Finding the share of As replaced by P that gives ZrAs2 (Pnma) a chosen lattice parameter c

This search looks for the share of As replaced by P that gives ZrAs2 (Pnma) a lattice parameter c of 8.8777 Å. The tolerance is 0.0070 Å. Each run uses PBEsol in VASP. Only 0, 37.5, 50, 87.5 and 100 % can be used. Other settings are not available for runs.

The opening run uses 37.5 %. It yields 8.8931 Å. That is too high. The direction is not yet known. A second run goes at 50 %. It gives 8.8761 Å. This is within the tolerance. The search ends. By interpolation, the setting for exactly 8.8777 Å is about 48.8 %.